We look for the biaxial strain in the (001) plane at which the mean nearest-neighbour distance of TiSiO4 (Cmmm) reaches 1.848 Å, within 0.002 Å, using rigid-ion Morse in LAMMPS 22 Jul 2025. Any run has to use one of -1.5, -0.75, 0, +0.75 and +1.5 %.

The first run, at 0 %, gives 1.841 Å. So far the result is too low. Given that stretching a crystal usually moves its atoms apart, +0.75 % is the natural next step, and it gives 1.848 Å. Since this falls within the tolerance, no further run is needed.